The thickness of a film with (111) faces that gives Ir2P (antifluorite) a chosen mean nearest-neighbour distance

At what thickness of a film with (111) faces does the mean nearest-neighbour distance of Ir2P (antifluorite) come to 2.4034 Å, within a tolerance of 0.0008 Å? Calculations with PBE in VASP are used to find out. For this question the available runs cover 6.5, 9.7, 12.9 and 16.1 Å only.

Starting at 12.9 Å, the calculation gives 2.4012 Å.

The value lies below the target. With only one point it is unclear in which direction to move, so the next run is at 16.1 Å. It gives 2.4033 Å.

This result lies within the tolerance, and the search ends.